Among 13 crystals of three elements, the workflow searches for one with a volume per atom of 28.7 Å³ within 0.6 Å³. The volume per atom is obtained from PBE+D3(BJ) calculations in GPAW 26.7.0, one candidate at a time. The following table gives the mean atomic mass of every candidate, which is known in advance.

| candidate | mean atomic mass (u) |
|---|---|
| SbSI (Pnma) | 94 |
| CdSnTe2 (R3m) | 122 |
| Ag5I2F3 (Immm) | 85 |
| SiCO4 (P6_3) | 17 |
| HfTaTe4 (P2/m) | 145 |
| GaAuBr4 (Cmmm) | 98 |
| Re4Te3S5 (Pm) | 107 |
| VBiC2 (P6_3mc) | 71 |
| Zn3In2Te6 (P3m1) | 108 |
| TiVCl6 (P-31m) | 39 |
| Mo2SeS3 (P3m1) | 61 |
| In2BiF (P4/nmm) | 114 |
| Bi7AsSe4 (P3m1) | 154 |

Among crystals of three elements, a higher mean atomic mass has mostly gone with a larger volume per atom in earlier results. This trend guides the choice of candidates. The first calculation is for Ag5I2F3. Its volume per atom comes out as 19.3 Å³. The result is below the target. The search therefore moves to a crystal with a higher mean atomic mass, HfTaTe4 (145 u), which gives 26.6 Å³. Since the value is too low, a candidate with a higher mean atomic mass is chosen next. This is Bi7AsSe4, whose mean atomic mass is 154 u, and its result is 29.0 Å³. This crystal is the one that was looked for, so the search ends here.